# Searching films with (001) faces for a chosen electron affinity

The goal was to find, among 12 films with (001) faces, a crystal with an electron affinity of 5.718 eV, give or take 0.200 eV. Candidates were calculated one by one with HSE06@PBE in GPAW. Before these calculations, the crystal structures had been relaxed with PBE.

Earlier calculations had already given the band gap of each candidate, as listed below.

```
candidate      crystal structure                     film  band gap (eV)
CaO(001)               rock salt                    9.7 Å          4.272
Si2SnO6(001)                C2/c                   10.2 Å          3.041
ZnSn2O5(001)                Cmcm                   15.6 Å          2.212
YN(001)                rock salt                   12.3 Å          1.346
Zr5Se2O8(001)                  –  14 Å, Se at the surface          3.009
NaBr(001)              rock salt                   15.1 Å          5.259
MgF2(001)                 rutile                    6.2 Å          8.370
PbF2(001)                   Pnma                   15.7 Å          5.646
CsAgCl2(001)                Cmcm                    8.7 Å          4.199
Hf2S3O(001)                 P2_1                   13.1 Å          2.500
SiO2(001)               P4_2/mnm                    8.1 Å          4.401
ZrGeO4(001)               I4_1/a                    8.0 Å          5.490
```

Earlier results for films with (001) faces showed that those with a larger band gap mostly had a smaller electron affinity, and this guided the choice. The first candidate was Zr5Se2O8(001), with an electron affinity of 3.771 eV. Since the value was below the target, ZnSn2O5(001) was tried next, with a smaller band gap of 2.212 eV. The result was 5.708 eV. The match was close enough to 5.718 eV, and the search among the crystals ended with this one.